Runs with r2SCAN in VASP were used to locate the share of Si replaced by Sb at which the density of states near the Fermi level of TiSi2 (Cmcm) equals 0.258 states/eV per atom to within 0.010 states/eV per atom. The set of possible settings is fixed: 0, 5, 12.5 and 25 %.

The first run, at 5 %, gives 0.320 states/eV per atom. That is too high, and one run does not show which way to go, so the second run is at 25 %. It gives 0.520 states/eV per atom.

The direction was wrong. A run on the other side, at 0 %, gives 0.264 states/eV per atom. That is within the tolerance, so the search stops here.

The runs from the description above, listed in the order they were done:

```
share replaced (%)  DOS within 0.4 eV of the Fermi level (states/eV per atom)
5                                                                       0.320
25                                                                      0.520
0                                                                       0.264
```